# Target effective electron mass: a search among crystals that contain sodium

The question is which of 11 crystals that contain sodium has an effective electron mass of 0.20 mₑ, within 0.01 mₑ. We calculate the effective electron mass one candidate at a time with MS2 in GPAW. The crystal structures had been relaxed beforehand with PBE. We already have the band gap of every candidate from earlier calculations. The table sums it up.

| candidate | band gap (eV) |
|---|---|
| K2Na2PBr (P4mm) | 0.593 |
| RbNa3F4 (Pm-3m) | 5.028 |
| NaLi4Ag3S4 (P-43m) | 1.302 |
| Na2BiSbTeS3 (Cm) | 1.004 |
| Na2Tl2PBr (P4mm) | 0.328 |
| NaLiTaNbO6 (R3) | 3.477 |
| Rb2Na2PBr (P4mm) | 0.599 |
| RbNa3F4 (Imma) | 5.110 |
| NaLiBrCl (R3m) | 5.239 |
| Na2Sb2TeS3 (Cm) | 1.030 |
| Na3ICl2 (P-3m1) | 3.590 |

For crystals that contain sodium, earlier results point to a trend: the band gap and the effective electron mass mostly rise together. So a larger band gap suggests a larger effective electron mass, and we pick accordingly. For the first candidate, Na3ICl2, the effective electron mass is 0.40 mₑ. Too high. Next is NaLi4Ag3S4, whose band gap is smaller at 1.302 eV, and it gives 0.23 mₑ. The straight line through the two most recent results hits the target at about 0.898 eV in band gap. Nearest remaining is Na2BiSbTeS3, at 1.004 eV, giving 0.24 mₑ. Against the rule of thumb, Na2BiSbTeS3 ends up further from the target. Band gap is only part of the picture, so the search goes on. Since the value is too high, we try Rb2Na2PBr, which has a smaller band gap of 0.599 eV. Result: 0.20 mₑ. The search ends here after four runs: Rb2Na2PBr gives 0.20 mₑ, within tolerance of the target of 0.20 mₑ.